Using VASP with LDA, we screen 14 crystals that contain tungsten one by one for an effective electron mass of 1.3 mₑ within 0.1 mₑ.

Each candidate's band gap, taken from earlier calculations, is listed in the table.

| candidate | structure | band gap (eV) |
|---|---|---|
| W2Pb3O9 | R-3c | 2.64 |
| Ba2MgWO6 | Fm-3m | 2.87 |
| WSeS | P6_3mc | 0.78 |
| HfWO5 | Cc | 1.97 |
| WAs2O7 | P2_1/c | 2.60 |
| MgCdW2O8 | P2 | 3.09 |
| Hf2WMoO10 | Pm | 0.99 |
| V4WMoO16 | C2 | 0.51 |
| WMoSe3S | P3m1 | 0.68 |
| WTeO6 | P4mm | 0.72 |
| WSnO5 | Pmn2_1 | 0.59 |
| MgWPb2O6 | Fm-3m | 2.29 |
| ZrHfW2O10 | P1 | 2.08 |
| HfWO5 | Pmn2_1 | 0.66 |

Earlier results show that crystals that contain tungsten with a larger band gap mostly have a larger effective electron mass. The selection follows this trend.

First, W2Pb3O9 is calculated: 1.6 mₑ. The value is too high. ZrHfW2O10, with a smaller band gap (2.08 eV), gives 1.2 mₑ. With this result, the crystal matching 1.3 mₑ is found.